Searching crystals of space group R-3m for one with the wanted shear modulus

The question was which of these 10 crystals of space group R-3m reaches a shear modulus of 34 GPa, give or take 3 GPa. I worked through them one by one with SevenNet-l3i5 in SevenNet.

I already had the mean nearest-neighbour distance of every candidate from previous calculations, listed below.

| candidate | mean nearest-neighbour distance (Å) |
|---|---|
| Sc3AlCd2O8 | 2.06 |
| MgGeN2 | 2.10 |
| LiAlO2 | 1.98 |
| TiSnC2 | 2.26 |
| Ge2SeS | 2.76 |
| Mg2Cu3Au | 2.66 |
| FeCoSi4 | 2.32 |
| Co2Ni2RuSi10 | 2.31 |
| InFe6Si | 2.40 |
| Ge2TeS3 | 2.51 |

I chose with one rule in mind: for crystals of space group R-3m, earlier results show the mean nearest-neighbour distance and the shear modulus mostly move in opposite directions, so a larger mean nearest-neighbour distance points to a lower shear modulus.

The first crystal I calculated was Mg2Cu3Au, which gave 29 GPa. Too low. Next I took Ge2TeS3, whose mean nearest-neighbour distance is smaller (2.51 Å), and got 17 GPa. The result for Ge2TeS3 moved away from the target, against the rule of thumb, so the mean nearest-neighbour distance clearly isn't all that counts. I carried on with the search. As the last result was too low, the search moved to a smaller mean nearest-neighbour distance and took InFe6Si (2.40 Å), giving 32 GPa. That makes this the crystal I was after, matching 34 GPa closely enough.